## Finding the strain along [010] under uniaxial stress that gives TaAlO4 (C2/m) a target volume per atom

For TaAlO4 (C2/m), we seek the strain along [010] under uniaxial stress at which the volume per atom equals 12.275 Å³ within 0.010 Å³, using PBE calculations in VASP. For reference, the available settings are 0, +1.5, +3 and +4.5 %, and no others.

Starting at 0 %, the calculation gives 12.091 Å³. A value that is too low calls for a change of setting, and stretching a crystal usually gives it more volume. The next choice is +3 %, with a result of 12.275 Å³. That is close enough to the target of 12.275 Å³, and the search stops here.